The target is a minimum direct gap of 2.61 eV, within 0.10 eV. There are 13 crystals of three elements to choose from. Each is calculated in turn with HSE06@PBE in GPAW 26.7.0. These calculations start from structures relaxed with a different method, PBEsol.

The table below gives the mean atomic mass of each candidate, which is already known.

| candidate | mean atomic mass (u) |
|---|---|
| CaZnO2 (C2/m) | 34.4 |
| Mg2Pt3O8 (R-3m) | 58.6 |
| CaHfO3 (P4mm) | 53.3 |
| Mg2ZnO3 (P-3m1) | 27.0 |
| ZrGeO4 (Cmmm) | 38.0 |
| Rb2TeBr6 (Fm-3m) | 86.4 |
| ZrHfO4 (P2_1/c) | 55.6 |
| BaCaS2 (R-3m) | 60.4 |
| Ba4Bi2O (I4/mmm) | 140.5 |
| CsAu3S2 (P-3m1) | 131.3 |
| CaLa2S4 (I-42d) | 63.7 |
| Ge5SnN8 (Pm) | 42.4 |
| CsSrCl3 (Cm) | 65.4 |

For crystals of three elements, earlier results link the mean atomic mass and the minimum direct gap. A higher mean atomic mass mostly means a smaller minimum direct gap. The choice of candidates follows this rule.

1. For Rb2TeBr6, the first candidate, the calculated minimum direct gap is 2.82 eV.
2. Too high. A crystal with a higher mean atomic mass is next. CsAu3S2 has 131.3 u and gives 2.64 eV.

This crystal meets the target. The search took two runs.